**Al6AsP5 (P-4m2): setting the density by adjusting the pressure**

You wanted to know what pressure brings the density of Al6AsP5 (P-4m2) to 2.652 g/cm³, give or take 0.006 g/cm³. I ran PBEsol calculations in ABINIT to find out. We can run at 0, 1, 2, 3 and 4 GPa, but not at anything in between or beyond those.

The first run, at 0 GPa, gave 2.594 g/cm³.

Because pressure raises the density, a value that is too low tells you which side of the range to search. I therefore went to 2 GPa and got 2.653 g/cm³. That falls within the tolerance, so no further runs were needed.